A crystal with the wanted band gap among crystals of four elements

You want to know which of 13 crystals of four elements comes to a band gap of 5.424 eV, give or take 0.200 eV. I work through them one at a time with HSE06@PBE in GPAW 26.7.0. The structures come from an earlier relaxation with PBEsol, not with the method used here.

Each candidate's mean atomic mass, already known beforehand, is in the table below.

| candidate | mean atomic mass (u) |
|---|---|
| Cs4ZrHfBr12 (R-3m) | 97.8 |
| Mg2ZnHgSe4 (Cm) | 78.8 |
| Li2SnPbI6 (P4/mmm) | 110.1 |
| MgZnAl4Se8 (F-43m) | 59.2 |
| Al2GaAs2P (Imm2) | 50.8 |
| Cs2Pb2Br3Cl3 (Pmmm) | 102.6 |
| HfSiSn2O8 (I-4) | 47.7 |
| BaSrZr2O6 (Imm2) | 50.3 |
| Al2BAs2P (P3m1) | 40.9 |
| Al2In2BAs5 (Cm) | 66.9 |
| Ba2SeSO6 (Pm) | 48.2 |
| K2BaSnO4 (C2/m) | 49.8 |
| Zn2PHO5 (P-1) | 27.0 |

Earlier results for crystals of four elements show that those with a higher mean atomic mass mostly have a smaller band gap, and I use that to guide the choice. My first calculation is for Ba2SeSO6 and gives 5.154 eV. Too low, so I move to a lower mean atomic mass. HfSiSn2O8 has 47.7 u and comes out at 4.104 eV. HfSiSn2O8 breaks the rule of thumb and lands further from the target. The mean atomic mass is only part of it. Since the result lies below the target, I pick Zn2PHO5, whose mean atomic mass is lower at 27.0 u. It gives 5.380 eV. It falls within the tolerance, so this crystal is the one, found after three runs.